The study seeks the pressure at which MgAg (CsCl type) has a volume per atom of 16.9 Å³, within 0.1 Å³. We run PET-MAD-S 1.6 in UPET 0.3.1 to find it. Runs are available at 0, 5, 10 and 15 GPa and at no other setting.

We start at 0 GPa and obtain 18.0 Å³.

It is known that pressure lowers the volume per atom. As the present result is too high, the search continues with 5 GPa and finds 16.8 Å³. That meets the target of 16.9 Å³ within the tolerance, and the search stops after two runs.